# Finding the share of Hf replaced by Ti at which Hf4ZnAu (C2/m) reaches a given density of states near the Fermi level

The task is to determine at which share of Hf replaced by Ti the density of states near the Fermi level of Hf4ZnAu (C2/m) comes to 0.728 states/eV per atom within 0.006 states/eV per atom. Each run is a WC calculation in FLEUR. The calculations were done on structures relaxed beforehand with a separate method, PBEsol. Runs are available only at 0, 25, 50, 75 and 100 %, and no intermediate settings may be used.

We begin at 25 % and obtain 0.651 states/eV per atom. The result falls short of the target. To learn which way to go, we add a run at 75 %, which yields 0.748 states/eV per atom. With the target bracketed by the runs at 25 % and 75 %, we take 50 % as the next setting and find 0.716 states/eV per atom. No available setting meets the tolerance. The target of 0.728 states/eV per atom lies between the results for the neighbouring settings 50 % and 75 %, but both miss it by too much. Of the two, 50 % comes closest, giving 0.716 states/eV per atom, and a straight-line interpolation between them places the target at about 59 %.